Tuning the density of Hf2TaNbC4 (C2/m) through the biaxial strain in the (001) plane

This search looks for the biaxial strain in the (001) plane that gives Hf2TaNbC4 (C2/m) a density of 12.098 g/cm³, within 0.010 g/cm³. Each run is a calculation with PBE in VASP. The calculations could be run only at -1.5, -1, -0.5 and 0 %.

The first run, at 0 %, gives 11.914 g/cm³. A known effect guides the next step: stretching a crystal usually lowers its density. The value so far is too low. So the search moves to -0.5 %. That run gives 12.004 g/cm³.

Following a straight line through the last two points leads to about -1.02 %. The nearest setting on offer is -1 %, and it yields 12.096 g/cm³. That is within the tolerance, so the search ends here.